We are given 13 crystals that contain zirconium and wish to find one whose mean nearest-neighbour distance lies within 0.05 Å of 1.96 Å. The mean nearest-neighbour distance is computed for a single candidate at a time, with PET-MAD-S 1.6 in UPET 0.3.1. The mean atomic mass of each candidate is already known and is given in the table below.

```
candidate,structure,mean atomic mass (u)
ZrHfTi2Ge4,Pmm2,82.00
Zr3Mo3Bi2,R32,122.44
Zr5SiN8,I-4,42.59
ZrWB4,P-6m2,53.05
SrZrBi2,R-3m,149.20
ZrHf2SnO8,I-42m,57.91
BaSrZrSnO6,F-43m,53.09
ZrWO4,I-4m2,56.51
KLaZr2O6,I-42m,45.64
ZrHfN2,P4/mmm,74.43
YZr,WC type,90.06
Zr3TaSi3Ge,Pm,76.44
ZrHf2TiN4,Cm,69.01
```

Previous results for crystals that contain zirconium suggest that a higher mean atomic mass generally accompanies a larger mean nearest-neighbour distance. The choice of candidate is guided by this. We begin with Zr3TaSi3Ge, and its mean nearest-neighbour distance is found to be 2.58 Å. That is too high, so we turn to a crystal with a lower mean atomic mass: Zr5SiN8, whose mean atomic mass is 42.59 u. It gives 1.95 Å. With this result we have found the crystal sought, and the search ends.